Problem: for AlGaAsP (Pmm2), which biaxial strain in the (001) plane brings the band gap to 1.94 eV within 0.01 eV? Each trial is an evGW@r2SCAN calculation in VASP 6.6.1. Before these calculations, the crystal structures were relaxed with PBEsol. We may compute the crystal at -3, -2, -1 and 0 % and at no other setting.

We begin at 0 % and obtain 2.03 eV. Too high already at the end setting: this leaves only the settings on one side. Trying -2 % next gives 1.83 eV. Drawing a straight line through the last two points puts the target near -0.9 %. We run the nearest setting, -1 %, and get 1.94 eV. This lies within the tolerance, so the search ends after three runs.